Selection of a crystal from crystals of space group R-3m that contain oxygen by its volume per atom

Target: a volume per atom of 10.00 Å³, within 0.50 Å³. Candidates: 13 crystals of space group R-3m that contain oxygen. Each is calculated in turn with PBEsol in Quantum ESPRESSO. The candidates and their known mean atomic masses are as follows.

| candidate | mean atomic mass (u) |
|---|---|
| La4Hf3TiO14 | 61.95 |
| BaHgO2 | 92.48 |
| MgCuO2 | 29.96 |
| MgNiO2 | 28.75 |
| Ba2Al2HgO6 | 56.84 |
| Ba2In2HgO6 | 72.81 |
| NaLiCo2O4 | 26.47 |
| LiVO2 | 22.47 |
| Ba2Ga2HgO6 | 64.61 |
| Zn2Al3InO8 | 32.47 |
| K2Sn2O3 | 51.94 |
| Zr2Hf3O10 | 58.53 |
| VMn3Ag2O8 | 39.96 |

Earlier results for crystals of space group R-3m that contain oxygen show a trend. Those with a higher mean atomic mass mostly have a larger volume per atom. This guides the choice of candidates.

First, LiVO2 is tried. Its volume per atom is 8.20 Å³. The last result is too low. A crystal with a higher mean atomic mass is next. This is MgCuO2, with a mean atomic mass of 29.96 u. It gives 9.38 Å³. The target should lie near a mean atomic mass of 33.90 u, by a straight line through the last two results. Zn2Al3InO8 has 32.47 u, the nearest value left. The calculation gives 10.25 Å³. The condition is fulfilled by this crystal. No further candidates are examined.